This section determines, by PET-MAD-S 1.6 calculations in UPET, the pressure that brings the volume per atom of Si7Ge3 (Imm2) to 19.587 Å³ with a tolerance of 0.060 Å³. It should be borne in mind that the workflow permits runs at 0, 2, 4 and 6 GPa alone.

The first run, at 0 GPa, gives 20.888 Å³. It is known that pressure lowers the volume per atom. With the present value too high, the search therefore moves to 2 GPa, which returns 20.410 Å³. On a linear estimate from the two most recent runs, the target lies near 5.4 GPa. A run at 6 GPa, the nearest available setting, gives 19.612 Å³. That lies within tolerance of the target of 19.587 Å³, and the search stops after three runs.